Finding the shear strain between [0001] and [11-20] at which Tl3SbTe3 (R3m) reaches a target band gap

Here the shear strain between [0001] and [11-20] is varied until the band gap of Tl3SbTe3 (R3m) comes to 0.329 eV, allowing 0.005 eV either way. Each run is an r2SCAN+rVV10 calculation in VASP 6.6.1. For the structures themselves, a relaxation with PBEsol was done first, and these calculations start from it. Runs can be set up at 0, +2.25, +4.5 and +6.75 %, but not at any setting other than these.

The first run, at 0 %, gives 0.438 eV. At an end of the range, the first value was too high. There is nothing further out to try, so the search steps inward to +2.25 %, where the value is 0.406 eV. Drawing a straight line through the last two points puts the target near +7.7 %. I used +6.75 %, the closest available setting, and got 0.329 eV. That falls within the tolerance around the target, which ends the search.